The question here is at which biaxial strain in the (0001) plane the mean nearest-neighbour distance of CuW (R-3m) reaches 2.636 Å, within 0.003 Å, and we answer it with SevenNet-0 calculations in SevenNet. Only the settings -2.25, -1.5, -0.75 and 0 % are available for runs, so the search is limited to these.

A first run at 0 % comes out at 2.698 Å. Our current value is too high. Physics points the way here: stretching a crystal usually moves its atoms apart. Following that, we moved to -0.75 % and obtained 2.678 Å. The linear estimate from the last two runs is about -2.32 %. The closest setting we can use is -2.25 %, which yields 2.638 Å. The result is within the tolerance, which completes the search after three runs.